The question for this entry: at which biaxial strain in the (0001) plane does the density of ZrTiVN3 (P3m1) reach 6.148 g/cm³, within 0.008 g/cm³? We answer it with PET-OMat-S calculations in UPET. The setup allows runs at 0, +0.8, +1.6 and +2.4 % and at nothing in between.

Our first setting is 0 %. It gives 6.303 g/cm³.

The value so far is too high. Since stretching a crystal usually lowers its density, the next setting to try is +0.8 %, which gives 6.254 g/cm³.

A straight line through the last two runs reaches the target at about +2.53 %. The nearest setting we can use is +2.4 %, and it gives 6.144 g/cm³.

That is close enough to 6.148 g/cm³ to count, so the search ends after three runs.